Search over 11 films that contain nitrogen for an ionisation energy of 6.0 eV, within 0.1 eV. Method: PBEsol. Program: GPAW. One candidate per run.

The band gap of each candidate is known from earlier calculations. The table lists them.

<table>
<tr><th>candidate</th><th>crystal structure</th><th>film</th><th>band gap (eV)</th></tr>
<tr><td>Mg2BeSi3N6(110)</td><td>–</td><td>10 Å, Be at the surface</td><td>2.8</td></tr>
<tr><td>Al3InN4(11-20)</td><td>P3m1</td><td>8.0 Å</td><td>1.4</td></tr>
<tr><td>Cd3HgGe4N8(010)</td><td>–</td><td>14 Å, Hg at the surface</td><td>1.0</td></tr>
<tr><td>Ca3AsN(001)</td><td>Pnma</td><td>10.0 Å</td><td>0.5</td></tr>
<tr><td>AlInSbN(11-20)</td><td>P3m1</td><td>3.9 Å</td><td>1.5</td></tr>
<tr><td>CdCN2(110)</td><td>I-42d</td><td>6.9 Å</td><td>2.5</td></tr>
<tr><td>ScN(110)</td><td>rock salt</td><td>9.5 Å</td><td>0.3</td></tr>
<tr><td>Cd3Hg2Ge5N10(11-20)</td><td>–</td><td>8 Å, Hg at the surface</td><td>0.3</td></tr>
<tr><td>RbC2N3(010)</td><td>Pbcm</td><td>9.8 Å</td><td>4.4</td></tr>
<tr><td>Y2ScInN4(110)</td><td>P4mm</td><td>7.1 Å</td><td>1.0</td></tr>
<tr><td>Y2Sc3N5(100)</td><td>–</td><td>10 Å, Y at the surface</td><td>0.3</td></tr>
</table>

In earlier data on films that contain nitrogen, candidates whose band gap is larger mostly also have an ionisation energy that is higher. The next pick relies on this. The search starts with ScN(110). The result is 3.4 eV. That is too low. So the next candidate has a larger band gap: Mg2BeSi3N6(110), with 2.8 eV. It gives 6.3 eV. A straight line through the last two results puts the target at a band gap of about 2.5 eV. Of the candidates left, CdCN2(110) comes nearest, with 2.5 eV. It gives 6.0 eV. That matches 6.0 eV. Search done after three runs.